Locating the share of Ti replaced by Nb at which TiSi2 (Fddd) reaches a target lattice parameter c

For TiSi2 (Fddd), we search for the share of Ti replaced by Nb that brings the lattice parameter c to 8.518 Å within 0.001 Å. Each run is a PET-OMAD-S calculation in UPET. The choice is limited to 0, 8.33, 12.5 and 25 %. Runs at other settings are not possible.

The first run, at 25 %, gives 8.540 Å. Because the first run already sat at the end of the range and came out too high, every remaining setting lies on one side of it. We therefore continued with 8.33 % and obtained 8.516 Å. The target lies between the results at 8.33 % and 25 %, so we try 12.5 %, which lies between them. It gives 8.522 Å. No setting reaches the target of 8.518 Å within the tolerance. The neighbouring settings 8.33 % and 12.5 % give results on either side of it, but neither is close enough. The closest is 8.33 %, with 8.516 Å. A straight line between the two results reaches the target at about 9.7 %.

Below, the same runs are set out in a single table, in the order in which they were carried out.

```
share replaced (%)  c (Å)
25                  8.540
8.33                8.516
12.5                8.522
```